The aim here is to find the pressure for which NdIO (P4/nmm) has a lattice parameter c of 7.88 Å, to within 0.07 Å. Calculations were carried out with MACE at the MACE-MPA-0+D3(BJ) level. Runs are available at 0, 2, 4 and 8 GPa and at no other settings.

We began at 0 GPa, which yields 9.00 Å. Because pressure usually shortens the lattice parameters, a result that is too high points towards 2 GPa. The calculation at that setting gives 8.49 Å. From the last two runs, a linear estimate puts the target at approximately 4.4 GPa. At 4 GPa, the closest available setting, the value is 7.90 Å. This meets the target within the tolerance, and the search is therefore complete.